We want to find the biaxial strain in the (0001) plane at which MgZn2O3 (P3m1) has a density of 4.72 g/cm³, give or take 0.01 g/cm³. The runs use PBE+D3(BJ) in GPAW 26.7.0. Only the settings -0.75, 0, +0.75 and +1.5 % can be computed, and the search is restricted to these values.

A first run at 0 % yields 4.68 g/cm³. The result so far is too low, and stretching a crystal usually lowers its density. On that basis the search continues with -0.75 %, which returns 4.72 g/cm³. Since this is within the tolerance, we stop here.